A maximum zone-centre phonon frequency without LO shift of 369.42 cm⁻¹, within 20.00 cm⁻¹, is the target of this search among 14 crystals of space group P-3m1. For each candidate, the maximum zone-centre phonon frequency without LO shift is obtained from a separate MACE-MPA-0 calculation in MACE. The following table gives the known mean atomic mass of every candidate.

| candidate | mean atomic mass (u) |
|---|---|
| MnFe5 | 56 |
| Pb6SeS5 | 124 |
| Li2ScInO4 | 30 |
| Co5Cu | 60 |
| Nb3CO2 | 54 |
| HfTi2CN2 | 52 |
| TaAlN2 | 59 |
| Hf5NbC2N4 | 89 |
| Ti3C2N | 30 |
| NbCrMo2N4 | 49 |
| Cd4Hg2Se3S3 | 99 |
| Fe3Ni2Ir4Si3 | 95 |
| LaYO3 | 55 |
| CuAu3Sn4 | 141 |

The choice of candidates is guided by earlier results for crystals of space group P-3m1, in which a higher mean atomic mass mostly goes with a lower maximum zone-centre phonon frequency without LO shift.

For LaYO3, the first candidate, the calculated maximum zone-centre phonon frequency without LO shift is 554.06 cm⁻¹.

This result is above the target, so a crystal with a higher mean atomic mass is taken next: Hf5NbC2N4, whose mean atomic mass is 89 u. It gives 571.48 cm⁻¹.

The calculation of Hf5NbC2N4 does not follow the rule of thumb, as the result moved away from the target. Other factors besides the mean atomic mass are thus involved, and the search continues. A higher mean atomic mass is sought in the next candidate because the last result lies above the target. This leads to Pb6SeS5, with 124 u, which gives 259.75 cm⁻¹.

A linear estimate from the last two results places the target near a mean atomic mass of 112 u. The closest remaining candidate is Cd4Hg2Se3S3, at 99 u, which yields 214.69 cm⁻¹.

Contrary to expectation, Cd4Hg2Se3S3 gives a value further from the target. This indicates that the mean atomic mass is not all that counts, and further candidates are considered. A lower mean atomic mass is sought in the next candidate because the last result lies below the target. This leads to Fe3Ni2Ir4Si3, with 95 u, which gives 358.97 cm⁻¹.

The target is thereby met within the tolerance, and this crystal is taken as the one looked for.